It is to be found which of 14 crystals of space group R-3m reaches a maximum zone-centre phonon frequency without LO shift of 234.8 cm⁻¹ to within 20.0 cm⁻¹. For this, PET-OMAD-S calculations in UPET 0.3.1 are run on one candidate at a time. For all candidates, the mean atomic mass is known in advance. The values are given in the following table.

```
candidate,mean atomic mass (u)
Ag2Bi,142
Ta2Nb3P5,80
Ni3Pb2O2,89
Al3P3N8,20
Ba2PCl,85
Ta2SiC,100
Zr3Hf2C5,69
Bi3Sb2Te5,151
V2AlC,35
Ge2SeS,64
GaInSe2,86
Ti3V2N5,32
LiCoSe2,56
Pd5Pt3,140
```

In choosing candidates, use is made of earlier results for crystals of space group R-3m, in which a lower maximum zone-centre phonon frequency without LO shift was mostly found where the mean atomic mass was higher. A first calculation was made for Ag2Bi, giving 152.5 cm⁻¹. To bring the result up, a candidate with a lower mean atomic mass is needed. The next calculation is for Ta2SiC, with a mean atomic mass of 100 u, and gives 681.3 cm⁻¹. A linear estimate from the last two results places the target near a mean atomic mass of 135 u. The closest remaining candidate is Pd5Pt3, at 140 u, for which 239.1 cm⁻¹ was obtained. The target of 234.8 cm⁻¹ is met by this crystal, so the search is ended here.